# Volume per atom of Mg2AsI (P3m1) as a function of biaxial strain in the (10-10) plane

The target is a volume per atom of 27.0 Å³ for Mg2AsI (P3m1), within 0.1 Å³. To find the biaxial strain in the (10-10) plane that gives it, runs with PBE in SIESTA were made. Calculations can only be run at -2.25, -1.5, -0.75 and 0 %.

The first run, at −1.5 %, gives 27.3 Å³. So far the value is too high. Since stretching a crystal usually gives it more volume, the next setting lies on the side that corrects this, and −2.25 % gives 27.0 Å³. With this, the search is complete after two runs.